For Ga2BAs3 (P3m1), we search for the pressure that gives a lattice parameter a of 3.788 Å, with a tolerance of 0.001 Å. The calculations use r2SCAN in VASP 6.6.1. The settings we are able to run are 0, 0.5, 1 and 1.5 GPa, and no others.

Starting at 0.5 GPa, we obtain 3.803 Å. A value that is too high has to be corrected, and because pressure usually shortens the lattice parameters, the correction means going to 1.5 GPa. That run gives 3.788 Å. That is close enough to 3.788 Å, and the search ends after two runs.